We want to know the biaxial strain in the (0001) plane at which Ti4CrN3 (P6_3/mmc) has a density of 5.581 g/cm³, to within 0.010 g/cm³. The runs below were done with PBEsol in VASP 6.6.1. Results can be looked up for the settings -1, -0.5, 0, +0.5 and +1 %, but not for any intermediate setting.

A first calculation at -0.5 % yields 5.553 g/cm³.

We know that stretching a crystal usually lowers its density. With the value too low, the next run uses -1 % and gives 5.601 g/cm³. For the settings available, 5.581 g/cm³ cannot be hit. It lies between the results of the neighbouring settings -1 % and -0.5 %, and neither is within the tolerance. The nearest result is 5.601 g/cm³, from -1 %. Drawing a straight line between the two gives about -0.79 % for the target.